**Identifying a crystal with the required minimum direct gap from among crystals of three elements**

This memo sets out a search among 14 crystals of three elements for a minimum direct gap of 3.8 eV within 0.1 eV, calculating one candidate at a time with HSE06 in the unnamed plane-wave code.

Values of formation energy from earlier calculations are available for all candidates and are given here.

<table>
<tr><th>candidate</th><th>formation energy (eV/atom)</th></tr>
<tr><td>SnPb3Te4 (C2/m)</td><td>−0.418</td></tr>
<tr><td>InCuTe2 (I-42d)</td><td>−0.429</td></tr>
<tr><td>ZnGeP2 (I-42d)</td><td>−0.280</td></tr>
<tr><td>AlGaTe5 (I-4)</td><td>−0.359</td></tr>
<tr><td>Ba4CdO5 (I4/m)</td><td>−2.197</td></tr>
<tr><td>InSbF6 (R-3)</td><td>−2.295</td></tr>
<tr><td>Ag3PSe4 (Pmn2_1)</td><td>−0.204</td></tr>
<tr><td>ZnMoO4 (P2/c)</td><td>−1.794</td></tr>
<tr><td>CuBSe2 (I-42d)</td><td>−0.240</td></tr>
<tr><td>Cu2SiS3 (Cmc2_1)</td><td>−0.584</td></tr>
<tr><td>Na3VTe4 (P-43m)</td><td>−0.663</td></tr>
<tr><td>CdSn4Se5 (I4/m)</td><td>−0.432</td></tr>
<tr><td>LiInS2 (I-42d)</td><td>−1.077</td></tr>
<tr><td>NaAlTe2 (I-42d)</td><td>−0.826</td></tr>
</table>

Among crystals of three elements, a higher formation energy has generally gone with a smaller minimum direct gap in earlier results, and the search is steered accordingly.

InSbF6 was calculated first and gives 5.0 eV.

Since the value is too high, the search moves to a higher formation energy and takes ZnMoO4 (−1.794 eV/atom), which yields 3.8 eV.

This is the crystal sought, and the search ends after two runs.